Target: a density of states near the Fermi level of 0.63 states/eV per atom for GaFe3Bi (R-3m), within 0.01 states/eV per atom. I vary the biaxial strain in the (0001) plane and calculate with PBE, using GPAW 26.7.0. The available settings are -1.6, -0.8, 0, +0.8 and +1.6 %, and nothing in between.

At 0 % the result is 0.59 states/eV per atom. Below the target. To find the direction, I add a run at −0.8 %. It gives 0.56 states/eV per atom.

Drawing a straight line through the last two results, I expect the target at about +1.07 %. At +0.8 %, the nearest setting, the result is 0.61 states/eV per atom. From a straight line through the last two runs: about +1.44 %. Next run at +1.6 %, the closest I can use. Result: 0.63 states/eV per atom. That meets the target of 0.63 states/eV per atom, and I end the search.